## Searching crystals that contain scandium for a given minimum direct gap

This search runs through 11 crystals that contain scandium one by one. It stops at a minimum direct gap of 4.33 eV, within 0.20 eV. All calculations use HSE06 in Quantum ESPRESSO 7.5. All crystal structures come from an earlier relaxation with PBE.

Each candidate's mean atomic mass is listed below. No calculation is needed for it.

```
candidate         structure  mean atomic mass (u)
LaScAl2O6               R32                    33
BaSc2Si2               P4mm                    57
ScNbO4                P-4m2                    34
ScAlO3                  R32                    24
ScAlN2                 P3m1                    25
LaScO3                 P3m1                    46
YScO3                  P3m1                    36
CaSc2Si2               P4mm                    37
YScO3      cubic perovskite                    36
ScN               rock salt                    29
Sr2ScTaO6              Pmm2                    50
```

Earlier results cover crystals that contain scandium. In these, the minimum direct gap is mostly smaller where the mean atomic mass is higher. The search uses this as a guide.

Candidate one is CaSc2Si2. Result: 0.99 eV. The value lies below the target. A candidate with a lower mean atomic mass is needed. ScAlN2, at 25 u, gives 4.45 eV. ScAlN2 gives 4.45 eV. This meets the target, after two runs.